Task: find the share of As replaced by P at which GaAlAs2 (Pmc2_1) has a lattice parameter a of 3.98 Å ± 0.01 Å, using MACE-MPA-0 in MACE. Only 0, 25, 50, 75 and 100 % are available as settings for the runs.

The run at 0 % comes first and returns 4.05 Å. The first run used an end setting of the range and its result was too high, so only settings on one side remain. The next is 50 %, which gives 3.98 Å. The result is close enough to 3.98 Å, and the search ends here.